**Picking from crystals that contain oxygen the crystal closest to a target effective hole mass**

Target: an effective hole mass of 1.847 mₑ, give or take 0.070 mₑ. Candidates: 12 crystals that contain oxygen. Method: PBE in GPAW, one crystal per run. All structures were first relaxed with r2SCAN. The calculations here then started from them. Earlier calculations give the band gap for each candidate, as follows.

| candidate | structure | band gap (eV) |
|---|---|---|
| MgZn3O4 | Pm | 1.337 |
| Ba2TiPbO6 | P4/mmm | 0.840 |
| CaZrAl2O6 | P4/mmm | 1.789 |
| Sr2ScTaO6 | P4/mmm | 1.389 |
| Ta2Pb3O8 | C2 | 3.057 |
| YTaO4 | Cmmm | 2.756 |
| ScAgO2 | R-3m | 2.157 |
| Ba2TiSnO6 | P4/mmm | 2.492 |
| SrMgC2O6 | Pmc2_1 | 4.268 |
| Ba3SrTi2O8 | Amm2 | 1.908 |
| LaLuAl2O6 | Pm | 2.224 |
| Y2TaNbO8 | P2 | 3.591 |

Earlier results for crystals that contain oxygen show that those with a larger band gap mostly have a larger effective hole mass. That guides the choice here.

Ta2Pb3O8 first. Its effective hole mass is 1.310 mₑ. The value falls short. A larger band gap should help, so SrMgC2O6, at 4.268 eV. It gives 2.412 mₑ. Join the last two results with a straight line and the target falls at a band gap near 3.647 eV. We take Y2TaNbO8, with 3.591 eV, and get 1.832 mₑ. That fits, so the search stops with this crystal after three runs.